# Setting the volume per atom of Nb2C (CdI2 type) by adjusting the pressure

Using PBEsol in the unnamed plane-wave code, we look for the pressure that brings the volume per atom of Nb2C (CdI2 type) to 13.577 Å³, within 0.030 Å³. We can run calculations at 0, 3, 6 and 12 GPa and at no other settings.

A first calculation at 0 GPa yields 13.813 Å³. The value so far is too high. Since pressure lowers the volume per atom, the next run moves to 3 GPa, which gives 13.641 Å³. The last step went the right way but not far enough, so the next run is at 12 GPa, further on. It gives 13.182 Å³. With the target bracketed by the runs at 3 GPa and 12 GPa, a run at 6 GPa in between follows. It gives 13.479 Å³. The search ends without a match. 3 GPa and 6 GPa are adjacent settings whose results bracket 13.577 Å³, yet both fall outside the tolerance. 3 GPa comes closest, giving 13.641 Å³. Interpolating linearly between them puts the target at roughly 4.2 GPa.

The table below lists every run described above, in the order they were carried out.

| pressure (GPa) | volume per atom (Å³) |
|---|---|
| 0 | 13.813 |
| 3 | 13.641 |
| 12 | 13.182 |
| 6 | 13.479 |